In this protocol the share of In replaced by Al is varied until the Young's modulus of In6SbAs4P (Cm), calculated with SevenNet-0 in SevenNet, matches 79.0 GPa within 2.0 GPa. Only the settings 0, 33.3, 50, 83.3 and 100 % are admissible in the runs, which means that the search proceeds over these values alone.

The search opens with a run at 33.3 %, which gives 53.1 GPa.

The result lies below the target. One run alone does not reveal the direction in which to move, so we try 83.3 % next and obtain 69.8 GPa.

Since the previous step was in the right direction but too short, we proceed to 100 %, where the result is 78.0 GPa.

That is close enough to the target, so the search stops at this point, having taken three runs.